The search described below seeks the biaxial strain in the (11-20) plane at which Al2Ga3InAs6 (P3m1) has a density of 4.816 g/cm³, within 0.007 g/cm³, with every run done with r2SCAN in VASP. Runs are available at -1, -0.5, 0, +0.5 and +1 % and at no other settings, which means the setting in question can only be one of these.

The initial run is made at -0.5 % and gives 4.866 g/cm³. It is known that stretching a crystal usually lowers its density. With the current value too high, this pointed the search toward 0 %, and the run there gave 4.832 g/cm³.

Continuing in the same direction, the next run at +1 % gives 4.763 g/cm³. The runs at 0 % and +1 % fall on either side of the target, and a run at +0.5 %, between them, gives 4.798 g/cm³. No available setting met the tolerance. The target 4.816 g/cm³ lies between the results for 0 % and +0.5 %, which are neighbours among the settings, but neither came close enough. The nearer of the two is 0 %, at 4.832 g/cm³, and a straight line between the two results reaches the target at about +0.24 %.